At which share of Pd replaced by Cu does the lattice parameter c of NiAgAuPd (Cm) reach 4.760 Å, within 0.002 Å? We answered this with calculations using PBE in the unnamed plane-wave code. Calculations are available only at 0, 11.11, 16.67 and 25 %, so the answer is limited to these settings.

A first calculation at 0 % yields 4.787 Å.
With the first run at an extreme setting giving too high a value, there was only one way to go, and 16.67 % was run next, giving 4.760 Å.
The result falls within the tolerance, so no further runs are needed. In total the search took two runs.